This entry records the search for a crystal, among 13 crystals that contain tellurium, with a minimum direct gap of 0.989 eV, within 0.040 eV. The minimum direct gap is calculated with PBE+D3(BJ) in GPAW, one candidate at a time.

The formation energy of each candidate is known from earlier calculations and is listed below.

```
candidate     structure  formation energy (eV/atom)
Mo3Te2Se3S           Cm                     -0.5870
Ga2HgTe4            I-4                     -0.2663
Mo2TeSe3         Pmc2_1                     -0.5730
Mo5Te3Se7            Cm                     -0.5489
Mo3TeSe4S            Cm                     -0.6599
W4TeS7             P3m1                     -0.8236
Mo2TeSe3             Cm                     -0.5736
Bi3SbTe4Se2          Cm                     -0.2433
Al3Ga5Te8          P3m1                     -0.3060
LaInTe3            P3m1                     -0.8250
Bi2Sb4Te3Se6       C2/m                     -0.2322
MoTeSe               Cm                     -0.4661
Ga3InTe4           P3m1                     -0.2930
```

Previous results for crystals that contain tellurium suggest that the minimum direct gap is mostly smaller when the formation energy is higher, and the candidates are chosen accordingly.

1. For the first candidate, Mo2TeSe3 (Cm), the calculation yields 1.062 eV.
2. Too high, so Mo5Te3Se7 is tried next, with a higher formation energy of -0.5489 eV/atom. Its result is 1.188 eV.
3. Contrary to expectation, Mo5Te3Se7 gives a value further from the target. The formation energy is evidently not the only factor, and the search proceeds. With the value too high, MoTeSe is chosen next for its higher formation energy of -0.4661 eV/atom. The calculation returns 0.963 eV.

This crystal therefore meets the target of 0.989 eV within the tolerance and is the one sought.